**Search over pressure for a target band gap in In2O3 (Ia-3)**

The question for this part of the work was at what pressure the band gap of In2O3 (Ia-3) comes to 2.679 eV, within 0.020 eV. We answered it with HSE06@PBE calculations in GPAW. The geometries entering these calculations come from an earlier relaxation with PBE. Our runs are restricted to 0, 3, 6, 9 and 12 GPa, which means any answer must come from among these points.

At 12 GPa, the first calculation returned 2.776 eV.
After the first run, made at an extreme of the range, came out too high, the direction of the search was fixed, and the following run at 6 GPa produced 2.571 eV.
The last two runs, joined by a straight line, point to about 9.2 GPa. At 9 GPa, the nearest setting we could use, the calculation gave 2.677 eV.
That is close enough to the target of 2.679 eV, and no further runs were needed.